At which pressure does the lattice parameter a of Al6AsP5 (P3m1) come to 3.8685 Å, within 0.0030 Å? Calculations with PET-OMAD-S in UPET 0.3.1 are used to answer this. Only the settings 0, 1, 2 and 3 GPa were available for the runs.

A first run is made at 0 GPa and gives 3.8922 Å. The value so far is too high. Since pressure usually shortens the lattice parameters, the next setting is 1 GPa, which gives 3.8764 Å. The direction was right, the distance not. At 2 GPa, further on, the result is 3.8615 Å. The search ends without a match. Settings 1 GPa and 2 GPa are neighbours and their results bracket 3.8685 Å, yet both fall outside the tolerance. Of the two, 2 GPa comes closest at 3.8615 Å. Linear interpolation puts the target at about 1.5 GPa.